### Adjustment of biaxial strain in the (001) plane toward a set mean nearest-neighbour distance for LiInSn2O6 (Pmm2)

The target was a mean nearest-neighbour distance of 1.9917 Å for LiInSn2O6 (Pmm2), within 0.0007 Å, reached by varying the biaxial strain in the (001) plane. The calculations used PBEsol in VASP. Runs were possible only at -1.5, -1, -0.5 and 0 %.

A first calculation at 0 % returned 2.0051 Å. The value so far was too high. Since stretching a crystal usually moves its atoms apart, the next run used -1 %, which gave 1.9965 Å.

The last two results, joined by a straight line, pointed to about -1.56 %. The nearest setting was -1.5 %, which gave 1.9915 Å. The tolerance was met at this point, and the search for 1.9917 Å was complete.